Density of LaCeO3 (P3m1) as a function of biaxial strain in the (0001) plane

We look for the biaxial strain in the (0001) plane that gives LaCeO3 (P3m1) a density of 6.96 g/cm³, to within 0.01 g/cm³. Each run is a PBEsol calculation in VASP 6.6.1. The choice of settings is fixed. Calculations can be done at 0, +0.8, +1.6 and +2.4 %, and at no other values.

At 0 %, the first run gives 7.04 g/cm³. Our value is too high. Because stretching a crystal usually lowers its density, the search moves toward +0.8 %. That run gives 7.00 g/cm³. By a straight line through the last two points, the target lies at about +1.60 %. The run at +1.6 %, the nearest setting, gives 6.96 g/cm³. Close enough. The target of 6.96 g/cm³ is reached, and the search ends after three runs.